**Dependence of the uniaxial stress of GaAlAs2 (P-4m2) on strain along [100] under uniaxial stress**

This section determines the strain along [100] under uniaxial stress at which the uniaxial stress of GaAlAs2 (P-4m2) reaches 1.9 GPa, within 0.4 GPa, using r2SCAN+D4 calculations in the unnamed code. Calculations are available only at the settings -3, -1.5, +1.5 and +3 %.

Starting at −3 %, the calculation returns −3.9 GPa. The value obtained so far is too low. Since more stretching needs more tensile stress, the next run uses +1.5 %, which gives 1.8 GPa. The result therefore matches the target of 1.9 GPa within the tolerance, and no further runs are needed.